Goal: a maximum zone-centre phonon frequency without LO shift of 250 cm⁻¹ for Ga3InAs4 (Amm2), within 1 cm⁻¹, by adjusting the biaxial strain in the (001) plane. All runs use r2SCAN in VASP. The available settings are 0, +1.5, +3 and +4.5 %. I cannot run the calculation at any other value.

The run at +3 % comes first and gives 243 cm⁻¹.

Since the result is too low and one point does not show the direction, I add a run at +1.5 %. It yields 250 cm⁻¹. That is within the tolerance, so the search stops here.